Task: among 17 crystals of space group Pnma, find one with a volume per atom of 10.183 Å³, within 0.800 Å³. Each candidate is calculated separately with PET-MAD-S 1.6 in UPET.

For every candidate, the mean atomic mass is already available:

| candidate | mean atomic mass (u) |
|---|---|
| PtGe | 133.9 |
| TlPbBr3 | 130.3 |
| Ni3C | 47.0 |
| CoWP | 91.2 |
| CdSnO3 | 55.8 |
| Ni2Ge | 63.3 |
| RhGe | 87.8 |
| CaF2 | 26.0 |
| MoGe2 | 80.4 |
| BaSi2 | 64.5 |
| YNi | 73.8 |
| ZrAs2 | 80.4 |
| Ni4B3 | 38.2 |
| CoAs | 66.9 |
| LaSeBr | 99.3 |
| Ni2Si | 48.5 |
| CuPS | 42.2 |

For crystals of space group Pnma, the mean atomic mass and the volume per atom mostly rise together in earlier results, with a higher mean atomic mass going with a larger volume per atom. The choice below follows this.

We start with TlPbBr3. Its volume per atom comes out as 33.949 Å³.

With the value above the target, Ni4B3 is chosen for its lower mean atomic mass of 38.2 u. It yields 8.194 Å³.

The last two results, joined by a straight line, point to a mean atomic mass of about 45.3 u. Of those left, Ni3C with 47.0 u is nearest. It yields 9.050 Å³.

A straight line through the last two results puts the target at a mean atomic mass of about 58.6 u. Among the candidates left, CdSnO3 comes nearest (55.8 u), and it gives 12.120 Å³.

Next, a linear estimate from the last two results gives a mean atomic mass of about 50.2 u, so Ni2Si (48.5 u) is calculated. It gives 10.600 Å³.

That is within the tolerance, so this crystal is the answer, found after five runs.